# Solution: picking one of the films that contain sodium with a set surface energy

Question: which of the 11 films that contain sodium reaches a surface energy of 0.60 J/m², within 0.05 J/m²? It is answered by calculating one candidate at a time with PBEsol in the unnamed plane-wave code.

From earlier calculations, the candidates have the mean nearest-neighbour distances shown in the table.

```
candidate       crystal structure    film  mean nearest-neighbour distance (Å)
Na3I2Br(11-20)              P-6m2   6.5 Å                               2.9530
NaAuPb(110)                  Fmmm   9.8 Å                               2.8841
NaPN2(110)                  I-42d   7.0 Å                               1.7923
K2NaAlF6(110)               Fm-3m   5.7 Å                               2.0061
NaCoO2(11-20)                R-3m   7.2 Å                               1.9698
NaMgF3(001)                  Pnma   5.4 Å                               1.9981
NaBiO3(11-20)                 R-3   8.4 Å                               2.1164
Na3SbSe4(001)               I-43m  14.8 Å                               2.6917
ThNa2F6(10-10)              P-62m  10.4 Å                               2.2657
NaBiS2(11-20)                R-3m   4.0 Å                               2.5687
Na2PS3(110)                  C2/m  11.1 Å                               2.2847
```

To choose the next candidate, use the trend seen earlier for films that contain sodium: those with a larger mean nearest-neighbour distance mostly have a lower surface energy. For ThNa2F6(10-10), the first candidate, the calculation gives 0.24 J/m². Below the target: a smaller mean nearest-neighbour distance is needed, and K2NaAlF6(110), at 2.0061 Å, gives 0.49 J/m². The straight line through the last two points meets the target at a mean nearest-neighbour distance near 1.8919 Å. The candidate closest to this is NaCoO2(11-20) (1.9698 Å): 1.80 J/m². Since the value is too high, the search moves to a larger mean nearest-neighbour distance. The choice is NaMgF3(001) (1.9981 Å), which gives 0.62 J/m². The search therefore ends here, after four runs, with the crystal that reaches 0.60 J/m².